Goal: among 10 crystals of space group Pmmn, find one whose transverse speed of sound is 1.68 km/s within 0.06 km/s. Calculations use PET-OMat-S in UPET, one crystal at a time. We already have the mean nearest-neighbour distance of every candidate from earlier calculations. The table shows them.

```
candidate,mean nearest-neighbour distance (Å)
VNi4Mo,2.5265
NiPd,2.5475
CoCu2Sn,2.5837
MnFeCoNi,2.4387
NbVNi4,2.5322
NiIr,2.5205
Cu3Bi,2.5948
SrLaPd4Ge4,2.7054
Cu3Pb,2.5828
TiNiSi2,2.3831
```

For crystals of space group Pmmn, those with a larger mean nearest-neighbour distance mostly have a lower transverse speed of sound. We use this to choose the next candidate. We start with TiNiSi2, which gives 3.51 km/s. Above target. Cu3Bi has a larger mean nearest-neighbour distance, 2.5948 Å, and gives 1.70 km/s. The result meets the target of 1.68 km/s, so this is our crystal.